Determination of the pressure that sets the lattice parameter c of Cs2IF (R-3m)

At which pressure does the lattice parameter c of Cs2IF (R-3m) come to 24.170 Å, to within 0.010 Å? Calculations with PBE in VASP 6.6.1 are used to find out. Only the settings 0, 1.5, 3, 4.5 and 6 GPa can be run.

A first calculation at 0 GPa yields 25.044 Å. Given that the present value is too high and that pressure usually shortens the lattice parameters, the appropriate next setting is 1.5 GPa. It gives 24.537 Å. The linear estimate is 2.6 GPa. The next run is therefore at 3 GPa, and it gives 24.284 Å.

The target has not yet been reached in this direction, and 6 GPa is tried next. The result is 24.142 Å. Between 3 GPa and 6 GPa the result crosses the target, so 4.5 GPa is chosen next, giving 24.168 Å. This is within the tolerance, and the search ends.